**Matching a target volume per atom within crystals that contain calcium**

Which of 10 crystals that contain calcium has a volume per atom of 19.8 Å³, within 0.5 Å³? I calculate the volume per atom with vdW-DF3-opt2 in Quantum ESPRESSO, one candidate at a time. I start from the known mean atomic mass of the candidates, listed here.

```json
[
  {"candidate": "BaCaLi2As2", "structure": "P-3m1", "mean atomic mass (u)": 56.86},
  {"candidate": "Ba3SrCaO5", "structure": "Cm", "mean atomic mass (u)": 61.97},
  {"candidate": "CaCu2O2", "structure": "I4_1/amd", "mean atomic mass (u)": 39.83},
  {"candidate": "Ca2Ti2O5", "structure": "P4/mmm", "mean atomic mass (u)": 28.43},
  {"candidate": "CaSnSe2", "structure": "P4/mmm", "mean atomic mass (u)": 79.18},
  {"candidate": "Sr4CaO5", "structure": "I4/m", "mean atomic mass (u)": 47.06},
  {"candidate": "CaSe", "structure": "rock salt", "mean atomic mass (u)": 59.52},
  {"candidate": "BaSr3CaO5", "structure": "Cm", "mean atomic mass (u)": 52.03},
  {"candidate": "CaMoO4", "structure": "I4_1/a", "mean atomic mass (u)": 33.34},
  {"candidate": "BaCaLi2Sb2", "structure": "P-3m1", "mean atomic mass (u)": 72.47}
]
```

Earlier results for crystals that contain calcium show that those with a higher mean atomic mass mostly have a larger volume per atom. I use this to choose the next candidate.

First I calculate BaSr3CaO5 and get 17.3 Å³.

Below the target. A crystal with a higher mean atomic mass comes next, CaSe with 59.52 u, giving 25.4 Å³.

Linear estimate from the last two runs: a mean atomic mass of about 54.34 u. Of those left, BaCaLi2As2 (56.86 u) is nearest and gives 23.1 Å³.

No untried candidate has a mean atomic mass in the window from 52.03 u to 56.86 u, which is where the results and the search rule point. I therefore end the search after three runs. The nearest value came from BaSr3CaO5: 17.3 Å³.